Share of Th replaced by Y required for a target lattice parameter a in ThN (rock salt)

At which share of Th replaced by Y does the lattice parameter a of ThN (rock salt) reach 4.941 Å, within 0.010 Å? This is answered with PET-MAD-S 1.6 calculations in UPET. The available settings are limited to 0, 25, 50, 75 and 100 %.

The first run, at 0 %, gives 5.125 Å. Run one sat at the edge of the available settings and came out too high. With one side left to search, 50 % is next. Result: 5.037 Å. Right direction, too short a step. The next run, at 75 %, gives 4.977 Å. The last two runs, joined by a straight line, put the target near 90 %. The run at 100 %, the closest setting available, gives 4.907 Å. No setting meets the tolerance. The target 4.941 Å lies between the results of the neighbouring settings 75 % and 100 %, but neither is close enough. The closest is 100 %, at 4.907 Å. Linear interpolation between the two reaches the target at about 88 %.